Goal: find the biaxial strain in the (001) plane at which the mean nearest-neighbour distance of TiTaCo3Ru3 (P4mm) reaches 2.558 Å, within 0.001 Å. Calculations with r2SCAN in VASP 6.6.1 are used to answer this. We can run at -3, -2, -1 and 0 %, with nothing in between.

Starting point 0 % yields 2.574 Å.
Because stretching a crystal usually moves its atoms apart, a value that is too high means stepping toward -2 %. Result: 2.558 Å.
That is within tolerance, so the search stops here.